I look among 8 crystals with the half-Heusler structure for one with a minimum optical phonon frequency of 155 cm⁻¹, within 4 cm⁻¹. Each candidate is calculated separately with optB88-vdW in VASP 6.6.1. Here is the volume per atom of each candidate, as known from previous calculations.

```
candidate  volume per atom (Å³)
LiSnBi                   32.285
HfAlPd                   19.810
TiPtSi                   17.125
TaNiSi                   15.188
HfAlAu                   20.537
NbNiSi                   15.213
ZrPtSi                   19.281
HfAlCu                   17.868
```

In earlier results for crystals with the half-Heusler structure, the volume per atom and the minimum optical phonon frequency mostly move in opposite directions: a larger volume per atom usually means a lower minimum optical phonon frequency. I let this guide the search.

My first calculation is for HfAlCu, which gives 205 cm⁻¹. I need a lower value, so I go to a crystal with a larger volume per atom. For HfAlAu, with 20.537 Å³, I get 157 cm⁻¹. This is the crystal I was after, which ends the search.